### Finding the strain along a shortest lattice vector under uniaxial stress at which ReMoSe3S (single layer) reaches a target density of states near the Fermi level

At what strain along a shortest lattice vector under uniaxial stress is the density of states near the Fermi level of ReMoSe3S (single layer) equal to 0.42 states/eV per atom, within 0.01 states/eV per atom? We answer with PBEsol runs in VASP. Runs are possible only at -1.2, 0, +1.2 and +2.4 %.

A first run at +1.2 % yields 0.49 states/eV per atom.

Too high. A single run does not tell the direction, so we try 0 % as well and get 0.45 states/eV per atom.

By a straight line through the last two runs, the target lies at about -0.9 %. Running -1.2 %, the closest available, yields 0.42 states/eV per atom.

The run at -1.2 % gives 0.42 states/eV per atom, close enough to 0.42 states/eV per atom. That ends the search after three runs.